The search covers 11 crystals that contain selenium. The goal is a maximum zone-centre phonon frequency without LO shift of 206.06 cm⁻¹, within 6.00 cm⁻¹. One by one, candidates get a MACE-MPA-0 calculation in MACE. Earlier calculations supply one number per candidate: its mean nearest-neighbour distance. The table gives these numbers.

| candidate | structure | mean nearest-neighbour distance (Å) |
|---|---|---|
| Ca2SeS | P-6m2 | 2.85 |
| Bi4TeSeO4 | C2/m | 2.54 |
| TaNbSe5 | P2/m | 2.46 |
| Mn2HgSe2S | Imm2 | 2.53 |
| TlSe | I4/mcm | 2.94 |
| VCrSe4 | Imma | 2.50 |
| AlInSe3 | R3c | 2.60 |
| Mg2ZnSe2S | I-4m2 | 2.50 |
| Ca3GeSe4 | Pmmm | 2.93 |
| La2MoSbSe2 | P-4m2 | 2.95 |
| BiSbSe3 | Immm | 2.87 |

A rule of thumb guides the next pick. In earlier results for crystals that contain selenium, those with a larger mean nearest-neighbour distance mostly have a lower maximum zone-centre phonon frequency without LO shift.

1. We start with Mn2HgSe2S. The result is 256.92 cm⁻¹.
2. To bring the value down, we need a larger mean nearest-neighbour distance. Bi4TeSeO4 has 2.54 Å and gives 411.70 cm⁻¹.
3. This goes the wrong way. Bi4TeSeO4 did not follow the trend, which shows that the mean nearest-neighbour distance alone does not decide. We continue. To bring the value down, we need a larger mean nearest-neighbour distance. La2MoSbSe2 has 2.95 Å and gives 150.93 cm⁻¹.
4. A straight line through the last two results puts the target at a mean nearest-neighbour distance of about 2.86 Å. Of the crystals left, Ca2SeS comes closest, at 2.85 Å. It gives 203.18 cm⁻¹.

This is the crystal the search was looking for.